Which of 11 films that contain aluminium has a minimum direct gap of 1.69 eV, within 0.06 eV? To find out, the minimum direct gap is calculated with r2SCAN in VASP 6.6.1, one candidate at a time. Earlier calculations give the mean nearest-neighbour distance of each candidate, as listed below.

| candidate | crystal structure | film | mean nearest-neighbour distance (Å) |
|---|---|---|---|
| Al3Ga2Sb4P(11-20) | R3m | 4.2 Å | 2.516 |
| Al3As2P(110) | – | 12 Å, P at the surface | 2.393 |
| Al2SbAs(11-20) | P3m1 | 12.5 Å | 2.495 |
| TaAlO4(001) | P2/c | 7.3 Å | 1.860 |
| AlIn2P2N(11-20) | P3m1 | 5.8 Å | 2.227 |
| InAlN2(010) | Pna2_1 | 10.0 Å | 1.915 |
| Al2InN3(110) | Cmc2_1 | 14.7 Å | 1.908 |
| GaAlN2(100) | Pca2_1 | 13.6 Å | 1.860 |
| ZnAlAsSe(11-20) | R3m | 6.0 Å | 2.402 |
| NbAlO4(010) | P2_12_12 | 4.9 Å | 1.832 |
| AlSb(11-20) | wurtzite | 10.9 Å | 2.654 |

The search is guided by earlier results for films that contain aluminium, in which a larger mean nearest-neighbour distance usually came with a smaller minimum direct gap. First up is ZnAlAsSe(11-20), which gives 1.36 eV. The value is below the target, so the next choice is AlIn2P2N(11-20), with a smaller mean nearest-neighbour distance of 2.227 Å, and it gives 1.07 eV. Here the rule of thumb fails: AlIn2P2N(11-20) takes the result away from the target. Clearly the mean nearest-neighbour distance is not the whole story, and the search goes on. Since the result is too low, the search turns to InAlN2(010), whose mean nearest-neighbour distance is smaller at 1.915 Å. Its result is 1.64 eV. InAlN2(010) meets the target with 1.64 eV, after three runs.